Calculations with PBEsol in VASP are performed on one candidate at a time to find which of 9 crystals that contain molybdenum has a mean nearest-neighbour distance of 2.6038 Å, within 0.0200 Å. The mean atomic mass is already known for each candidate and is listed in the following table.

\begin{tabular}{lr}
\hline
candidate & mean atomic mass (u) \\
\hline
TaMo5 (P4/mmm) & 110.12 \\
KMo2O4 (spinel) & 42.14 \\
HfMoCN (R3m) & 75.11 \\
Co3Ir5Mo8 (Fmm2) & 119.09 \\
Hf2NbMo3N6 (P-62m) & 68.48 \\
HfMo (WC type) & 137.22 \\
HfTa2WMo2C6 (Pm) & 82.35 \\
AuMo3 (Fm-3m) & 121.21 \\
CoMo (R-3m) & 77.44 \\
\hline
\end{tabular}

In earlier results for crystals that contain molybdenum, crystals with a higher mean atomic mass were mostly found to have a larger mean nearest-neighbour distance, and this was taken into account in choosing the next candidate.

1. Calculation of Co3Ir5Mo8 as the first candidate yields 2.6437 Å.
2. To lower the result, a crystal with a lower mean atomic mass is selected: TaMo5 (110.12 u). Its calculation yields 2.7212 Å.
3. Against the expected trend, TaMo5 gives a value further from the target. Evidently the mean atomic mass is not the sole factor, and further candidates are examined. To lower the result, a crystal with a lower mean atomic mass is selected: CoMo (77.44 u). Its calculation yields 2.6148 Å.

This crystal is therefore the one that was sought, and the search was concluded after three runs.